## The work function of sheets that contain niobium and the search for a prescribed value

One of 9 sheets that contain niobium with a work function of 5.687 eV, within a tolerance of 0.030 eV, is sought. The candidates are calculated in turn with PBE+D3(BJ), using GPAW. Earlier calculations provide the mean nearest-neighbour distance for every candidate. These values are collected in the following table.

```
candidate,form,mean nearest-neighbour distance (Å)
ScNbTe2Se2,single layer,2.68
NbW2S6,single layer,2.42
ZrHfNbS6,single layer,2.51
NbWTe4,4 layers,2.75
NbSnSe2S2,2 layers,2.53
NbSe2,"parallel, Se over Se",2.59
NbWSe3S,single layer,2.49
NbWSeS3,2 layers,2.44
TaNbPdS6,single layer,2.41
```

Among sheets that contain niobium, earlier results indicate that the work function is mostly smaller where the mean nearest-neighbour distance is larger. The candidates are selected with this in mind.

The search begins with NbWTe4, and its work function is found to be 4.779 eV.

To raise the result, a crystal with a smaller mean nearest-neighbour distance is required, and NbWSeS3, with 2.44 Å, is selected. It gives 5.906 eV.

To lower the result, a crystal with a larger mean nearest-neighbour distance is required, and ZrHfNbS6, with 2.51 Å, is selected. It gives 5.427 eV.

A straight line through the last two points meets the target at a mean nearest-neighbour distance of about 2.47 Å. The candidate nearest to this among those left is NbWSe3S (2.49 Å), which gives 5.470 eV.

The search closes without a crystal being identified. From the values computed so far and from the guiding rule, a mean nearest-neighbour distance between 2.44 Å and 2.49 Å is indicated for the sought crystal. No candidate that remains untried lies within this range. The nearest value, 5.470 eV, was found for NbWSe3S.